## Finding the pressure that gives ZrHfSiO6 (P2) the wanted change in volume per atom

Here we search for the pressure that gives ZrHfSiO6 (P2) a change in volume per atom of -1.2 %, within 0.1 %. Each run is a calculation with PBEsol in Quantum ESPRESSO 7.5. The available settings are 0.5, 1, 1.5 and 2 GPa, and runs can only be done at these values.

Our first run is at 1.5 GPa. It gives -1.8 %.

Since the value is too low and we do not yet know which way to go, we add a run at 1 GPa, which gives -1.2 %.

That is close enough to the target of -1.2 %, so the search stops here after two runs.